For Ba2LaTaO6 (C2/m), the question is which pressure gives a volume per atom of 15.992 Å³ within 0.050 Å³. It is answered with PBEsol calculations, run in SIESTA 5.4.2. The choice is limited to 0, 2.5, 5 and 10 GPa, since these are the only settings at which runs can be made.

The result of the first run, at 2.5 GPa, is 15.670 Å³. It is known that pressure lowers the volume per atom. As the value obtained so far is too low, the search moves to 0 GPa, and the result there is 15.960 Å³. With 15.960 Å³ at 0 GPa, the target is reached. In total, two runs were made.